The aim is to find the strain along [0001] under uniaxial stress at which the transverse strain of MoSeS (P-6m2) reaches -0.047 %, to within 0.005 %. This is determined from calculations with PBE+D3(BJ) in VASP. Runs can be carried out at -1, -0.5, +0.5 and +1 %, and nowhere in between.

The search begins at +0.5 %, which gives -0.024 %.

At this stage the result is too high. It is known that a crystal that is stretched in one direction usually shrinks across it, so the search moved to +1 %, which gave -0.045 %. The result is within the tolerance, and no further runs are needed.